# Which biaxial strain in the (0001) plane brings GaInAsP (R3m) to the target mean nearest-neighbour distance?

This part looks for the biaxial strain in the (0001) plane that gives GaInAsP (R3m) a mean nearest-neighbour distance of 2.4971 Å, within 0.0010 Å. All runs use PBEsol in VASP 6.6.1. The settings we can compute are limited to 0, +1.2, +2.4 and +3.6 %.

The first run, at 0 %, gives 2.4769 Å.

With the value too low at this point, the physics helps: stretching a crystal usually moves its atoms apart. Following that, the next setting is +2.4 %, which gave 2.4920 Å.

Following a straight line through the last two runs, the target falls at about +3.2 %. So the next run is at +3.6 %, the nearest available setting, giving 2.4968 Å.

That falls within the tolerance, which finishes the search after three runs.